Identification of a crystal with the required effective electron mass among crystals that contain selenium

From 10 crystals that contain selenium, a crystal with an effective electron mass of 0.123 mₑ, within 0.009 mₑ, is to be found. Candidates are calculated singly with PBE+D3(BJ) in SIESTA 5.4.2. The minimum direct gap of each candidate is known from earlier calculations and is listed below.

| candidate | structure | minimum direct gap (eV) |
|---|---|---|
| Mg7Se6S | Imm2 | 2.7 |
| Ga3InSe4 | P3m1 | 0.5 |
| HgPbTeSe | P3m1 | 0.7 |
| Ga2SeS | R3m | 1.1 |
| Ga4Te2SeS | P3m1 | 0.4 |
| Se5S | C2 | 0.6 |
| Ga3In3Se4S2 | Cm | 0.6 |
| Al2SeS | R3m | 2.5 |
| Sn5Se7S3 | Cm | 0.8 |
| GaIn2Se3 | Cm | 0.4 |

Among crystals that contain selenium, a larger minimum direct gap has mostly been found together with a larger effective electron mass in earlier calculations, and the search is guided accordingly.

For GaIn2Se3, the first candidate, the effective electron mass comes out as 0.081 mₑ.

Too low. A larger minimum direct gap is chosen next, that of Se5S (0.6 eV), which yields 0.129 mₑ.

This matches 0.123 mₑ within the tolerance, so the search is concluded with this crystal.